At what strain along [0001] under uniaxial stress does Ga3AlN4 (P3m1) reach a density of 5.23 g/cm³, within 0.01 g/cm³? To find out, I run calculations with PBEsol in GPAW 26.7.0. The calculations can be set up at -1, 0, +1 and +2 %, and at no other settings.

First run: at 0 %, the value is 5.27 g/cm³. The value so far is too high. Since stretching a crystal usually lowers its density, the next run moves to +2 %, which gives 5.21 g/cm³. A straight line through the last two runs reaches the target at about +1.3 %. The nearest available setting is +1 %, which gives 5.24 g/cm³. This lies within the tolerance of the target, so the search ends here.

Below is the full list of these runs, in the order in which they were run.

\begin{tabular}{lr}
\hline
strain (\%) & density (g/cm³) \\
\hline
0 & 5.27 \\
2 & 5.21 \\
1 & 5.24 \\
\hline
\end{tabular}